We wanted to find the biaxial strain in the (0001) plane at which LuAlO3 (R3c) had a volume per atom of 10.15 Å³, give or take 0.02 Å³. For that we ran PBEsol in GPAW. Only the settings -0.8, 0, +0.8 and +1.6 % are admissible for the calculations.

Our first try was at -0.8 %, which came out at 10.02 Å³. At this point the value was too low. We knew that stretching a crystal usually gives it more volume, so we moved to 0 %, which gave 10.11 Å³.

The direction was right but the step was too short. The next run, further on at +0.8 %, gave 10.21 Å³. The target, 10.15 Å³, fell between the results for 0 % and +0.8 %, two settings right next to each other. Neither result was close enough, so the search stopped there. The best we had was 0 %, at 10.11 Å³. Interpolating linearly, we estimated that the target lay at about +0.32 %.